Sb2Te2Se (R-3m): adjusting the share of Sb replaced by Bi to reach a given volume per atom

Using VASP and HSE06+D3, we look for the share of Sb replaced by Bi at which the calculated volume per atom of Sb2Te2Se (R-3m) equals 30.4 Å³, allowing a deviation of 0.1 Å³. The set of possible settings is fixed: runs can be made at 0, 25, 50, 75 and 100 %, but not at any other value.

We begin with a run at 75 %, which gives 32.1 Å³.

This is too high, and from a single run we cannot tell which way to go, so we make a second run at 25 %. It gives 31.0 Å³.

Since the last step helped but fell short, we take a further step to 0 %. The result is 30.4 Å³.

Since the value now falls within the tolerance, no further runs are needed, and the search finishes after three runs.